At what biaxial strain in the (0001) plane does the density of BN (P-6m2) reach 2.40 g/cm³, to within 0.01 g/cm³? We answer this with calculations using LDA in CP2K 2026.2. Calculations can only be run at the following settings: -2.4, -1.6, -0.8 and 0 %.

We start at 0 %, which gives 2.36 g/cm³. The current value is too low, and stretching a crystal usually lowers its density. This points towards -1.6 %, where the result is 2.44 g/cm³. A straight line through the last two runs reaches the target at about -0.80 %. The nearest available setting is -0.8 %, which gives 2.40 g/cm³. That is within the tolerance, so the search finishes after three runs.

For reference, all of the runs are collected in the following table in the order they were made.

| strain (%) | density (g/cm³) |
|---|---|
| 0 | 2.36 |
| -1.6 | 2.44 |
| -0.8 | 2.40 |